Target: an interlayer binding energy of 0.503 J/m², within 0.005 J/m², among 9 sheets that contain selenium. Each candidate is calculated in turn with PBE+D3(BJ) in VASP. The table lists the layer spacing of the candidates, taken from earlier calculations.

```
candidate,form,layer spacing (Å)
GaInSeS,"turned 180°, Se over Ga",8.114
Al2SeS,"parallel, Se over Al",8.019
ScSbTeSe2,"parallel, Te over Se",10.396
ScBiTeSe2,"parallel, Te over Sc",9.783
Sb2Te2Se,"turned 180°, Te over Se",10.909
MoTeSe,"parallel, Se over Te",7.291
InSbTe2Se,"turned 180°, Te over Se",9.796
WSeS,"turned 180°, Se over a hollow",6.321
InSe,"parallel, Se over a hollow",8.328
```

In sheets that contain selenium, earlier results link a larger layer spacing mostly to a lower interlayer binding energy. This trend guides which candidate comes next. The search begins with GaInSeS, at 0.286 J/m². To raise the result, WSeS is chosen for its smaller layer spacing of 6.321 Å. It gives 0.502 J/m². This lies within tolerance, so this crystal is the one sought.